Which biaxial strain in the (001) plane gives SrCl2 (fluorite) an isotopically pure lattice thermal conductivity at 300 K of 4.8 W/(m K) within 0.1 W/(m K)? Runs with PET-MAD-S 1.6+D3(BJ) in UPET answer this. The available settings are limited to -4.5, -3, -1.5 and 0 %.

Run 1 at 0 %: 3.1 W/(m K). With the value from the extreme setting too low, the search moves inward to -3 %, which gives 4.3 W/(m K). A straight line through the last two runs reaches the target at about -4.2 %. The nearest available setting, -4.5 %, gives 4.8 W/(m K). That matches 4.8 W/(m K) within tolerance, and the search stops here, after three runs.

Runs in chronological order:

| strain (%) | lattice thermal conductivity at 300 K, single isotopes (W/(m K)) |
|---|---|
| 0 | 3.1 |
| -3 | 4.3 |
| -4.5 | 4.8 |